**Density screening of crystals of three elements against a target value**

Using VASP with PBE, the density is calculated for candidates from 11 crystals of three elements, one at a time, until one reaches 2.706 g/cm³ within 0.300 g/cm³. The candidates, with their previously known mean atomic masses, are these:

```
candidate,mean atomic mass (u)
SiGeN2 (I-42d),32.2
Cs3RbCl4 (I4/mmm),78.2
MgHfZn4 (Pmma),77.4
PtPbCl6 (R-3m),76.9
Al5AsP4 (Imm2),33.4
Hf2NiRu (Cmmm),129.2
MgBe3O4 (Amm2),14.4
GdScF6 (P-3m1),39.5
Sc2BN3 (Immm),23.8
In4Bi3Sb (P4mm),151.0
Co3Pd3Sn2 (R-3m),91.7
```

The choice is guided by earlier results for crystals of three elements, in which a higher mean atomic mass usually accompanies a higher density.

1. Starting with Cs3RbCl4 gives a density of 3.610 g/cm³.
2. Since the result is above the target, PtPbCl6 is chosen next for its lower mean atomic mass of 76.9 u. Its result is 3.638 g/cm³.
3. Contrary to expectation, PtPbCl6 takes the value further from the target, which shows that the mean atomic mass does not determine everything. The search goes on. Since the result is above the target, GdScF6 is chosen next for its lower mean atomic mass of 39.5 u. Its result is 4.638 g/cm³.
4. With GdScF6 the value drifted away from the target instead of approaching it. This indicates that the mean atomic mass is not the whole story, and the search continues. Since the result is above the target, MgBe3O4 is chosen next for its lower mean atomic mass of 14.4 u. Its result is 2.792 g/cm³.

This crystal is therefore the one being looked for.